For ReO3 (ReO3 type), we look for the pressure that brings the density to 7.47 g/cm³, to within 0.02 g/cm³, using AM05 calculations in Quantum ESPRESSO 7.5. The available settings are limited to 0, 5, 10 and 15 GPa.

The first run, at 0 GPa, gives 7.34 g/cm³. 10 GPa comes next, because the value is too low and pressure raises the density. This run gives 7.61 g/cm³.

A linear estimate from the last two runs points to about 4.8 GPa. The closest setting we can use is 5 GPa, and it gives 7.48 g/cm³. This result is within tolerance, and the search is done.